The question is which biaxial strain in its plane brings the electron affinity of PbO (single layer) to 1.976 eV, within 0.020 eV. Calculations with PBE in PySCF answer it. The set of possible settings is limited to -2, -1, 0, +1 and +2 %.

The search starts at 0 %. The result is 1.884 eV. That is too low. The direction is not yet clear, so a second run follows at -2 %. It gives 1.680 eV. A straight line through the last two runs reaches the target near +0.9 %. The nearest available setting is +1 %. It gives 1.971 eV. This matches the target within the tolerance. The search ends here.

Run log, in order of execution:

| strain (%) | electron affinity (eV) |
|---|---|
| 0 | 1.884 |
| -2 | 1.680 |
| 1 | 1.971 |